Adjusting the strain along [100] under uniaxial stress to obtain a chosen volume per atom for Ta8CN7 (Pm)

The aim of this part is to find the strain along [100] under uniaxial stress at which the volume per atom of Ta8CN7 (Pm) reaches 13.08 Å³, to within 0.01 Å³, using r2SCAN calculations in VASP 6.6.1. Only the settings -3, -1.5, 0, +1.5 and +3 % were available for the runs.

Starting at 0 %, the calculation returns 13.02 Å³. It is known that stretching a crystal usually gives it more volume. As the current value was too low, this pointed towards +3 %, and that run returned 13.15 Å³. The last two runs give a straight line that meets the target at roughly +1.4 %, and the run at the closest available setting, +1.5 %, gives 13.08 Å³. As this falls within the allowed deviation from 13.08 Å³, the search stopped here, having taken three runs in total.

The following table brings together each of these runs, listed in the order they were done.

```
strain (%)  volume per atom (Å³)
0                          13.02
3                          13.15
1.5                        13.08
```